### Screening crystals that contain tin by density

Candidates from a set of 13 crystals that contain tin are calculated one at a time with PBE in SIESTA, until one shows a density of 9.1 g/cm³ within 0.1 g/cm³. For every candidate, the mean atomic mass is already known and appears in the following table.

| candidate | structure | mean atomic mass (u) |
|---|---|---|
| SnC | wurtzite | 65.36 |
| Si2Ge3Sn2C | Amm2 | 65.44 |
| BaSnN3 | cubic perovskite | 59.61 |
| SiGeSn2O8 | I-4 | 38.84 |
| HfZn2SnO6 | R3 | 52.40 |
| Ba2TaSnO6 | Fm-3m | 67.03 |
| NaLaSn2O6 | I-42m | 49.53 |
| ZnSnN2 | P-6m2 | 53.03 |
| CoCu2Sn | Pmmn | 76.18 |
| SiGeSn2O8 | Pm | 38.84 |
| KSnO3 | P4mm | 41.16 |
| Ba2RuSnO6 | P4/mmm | 59.04 |
| In2Sn5 | C2/m | 117.60 |

Earlier results for crystals that contain tin show that those with a higher mean atomic mass mostly have a higher density, and this trend guides the choice among the candidates.

We start with HfZn2SnO6, whose density comes out at 7.3 g/cm³. The value falls short of the target, and we choose CoCu2Sn, whose mean atomic mass is higher at 76.18 u. It gives 9.1 g/cm³. The result identifies this crystal as the one sought.